# Screening of crystals of four elements by effective hole mass

From a set of 15 crystals of four elements, a crystal with an effective hole mass of 1.33 mₑ, allowing a deviation of 0.08 mₑ, is to be found. Each candidate is calculated individually in SIESTA 5.4.2 at the LDA level. The geometries are those obtained from an earlier relaxation with PBE.

Earlier calculations provide the minimum direct gap for each candidate. These values are collected below.

```
candidate	minimum direct gap (eV)
MgZnGe2O6 (Pmc2_1)	2.147
Mg2Cd3HgTe6 (Cm)	0.696
KYZr2O6 (Amm2)	4.027
YAlIn2N4 (Cm)	0.935
Tl2CdSnTe4 (I-42m)	0.495
MgZnSeS (P3m1)	1.635
In4Te2SeS (Cm)	0.554
Na2TaAsO6 (R-3)	2.217
Ba2TiSnO6 (P4/mmm)	1.641
Al3Ga2Sb4As (Imm2)	0.389
Mg2Pb2TeSe3 (P3m1)	1.738
Sr2ZrTiO6 (P4/mmm)	2.055
YSc2AlN4 (Cm)	1.227
TaNbH2O6 (R3)	2.849
Y2Sc2GaN5 (R3m)	1.076
```

In earlier results for crystals of four elements, the effective hole mass is mostly larger when the minimum direct gap is larger. The selection of candidates is based on this.

For Na2TaAsO6, the first candidate, the calculated effective hole mass is 2.11 mₑ. The last result exceeds the target. A candidate with a smaller minimum direct gap is therefore calculated: YSc2AlN4 (1.227 eV), which yields 0.47 mₑ. A linear estimate from the last two results places the target near a minimum direct gap of 1.746 eV. The closest remaining candidate is Mg2Pb2TeSe3, at 1.738 eV, which yields 0.96 mₑ. From the last two results, a linear estimate points to a minimum direct gap of roughly 2.124 eV. Among those left, MgZnGe2O6 is closest with 2.147 eV. It returns 2.87 mₑ. A smaller minimum direct gap is sought in the next candidate because the last result lies above the target. This leads to Sr2ZrTiO6, with 2.055 eV, which gives 1.35 mₑ. With this result inside the tolerance, the crystal is identified as the one sought, after five runs.